Selecting a crystal with a prescribed effective hole mass from crystals that contain phosphorus

Among 12 crystals that contain phosphorus, the aim is to find one whose effective hole mass equals 0.22 mₑ to within 0.02 mₑ. Candidates are calculated one after another with r2SCAN in the unnamed code. The band gap of the candidates, as obtained in earlier calculations, is summarised in the following table.

```
candidate,structure,band gap (eV)
Al5Sb2P3,R3m,0.5
Cd2P2O7,C2/m,3.7
Ga2In4As3P3,P3m1,0.4
Zn2Ge2Sb3P,C2,0.4
MgCdSi2As2P2,P-4,1.7
Al2AsP,Pmn2_1,1.7
AlGa4Sb3AsP,Cm,0.8
Al3As2P,Cmc2_1,2.2
SnPI,Cm,0.5
Cd3P2,Ia-3,0.5
GaInP2,Amm2,1.5
Al2Ga2SbAs2P,P2,0.8
```

For crystals that contain phosphorus, earlier results indicate that the band gap and the effective hole mass mostly rise together: a larger band gap tends to accompany a larger effective hole mass. The choice of candidates follows this. The first candidate is MgCdSi2As2P2, with an effective hole mass of 0.30 mₑ. Because the result is too high, AlGa4Sb3AsP is calculated next. Its band gap of 0.8 eV is smaller, and it yields 0.13 mₑ. The last two results, joined by a straight line, point to a band gap of about 1.3 eV. GaInP2, with 1.5 eV, is the closest remaining candidate and gives 0.21 mₑ. With this result the search for a crystal matching 0.22 mₑ is complete.